This entry records a search among 13 crystals that contain indium for a band gap of 0.915 eV, within 0.050 eV. I run AM05 in SIESTA 5.4.2 for one candidate at a time. The crystal structures were relaxed beforehand with PBEsol, not with the method used here.

Each candidate is listed with its mean atomic mass, known beforehand.

```
candidate   structure  mean atomic mass (u)
LaIn3      Cu3Au type                 120.8
InGaZnO4          R3m                  44.8
In4Se5S            P1                  88.6
Y4Sc3InN8        P2/m                  44.8
Ga4InN5          R-3m                  46.4
LiInSe2         I-42d                  69.9
In2Ag          I4/mcm                 112.5
V4In2BO         P-3m1                  57.5
MgTiIn2S6          R3                  49.4
In2Se3             Cc                  93.3
InAgAu4            R3                 168.4
GaInSbAs         P3m1                  95.3
GaIn2Sb3         P3m1                 110.8
```

Earlier results for crystals that contain indium show that those with a higher mean atomic mass mostly have a smaller band gap. I use this to guide the choice.

Starting with GaIn2Sb3, I obtain a band gap of 0.000 eV. The value falls short, so the next candidate is V4In2BO, with the lower mean atomic mass of 57.5 u. I get 0.000 eV. The result is too low. Next is InGaZnO4, whose mean atomic mass is lower at 44.8 u, and it gives 1.337 eV. The last two results define a straight line that reaches the target at a mean atomic mass of about 48.8 u. Of the candidates not yet calculated, MgTiIn2S6 (49.4 u) is closest, and its result is 0.926 eV. I stopped here, since this crystal fits the target of 0.915 eV.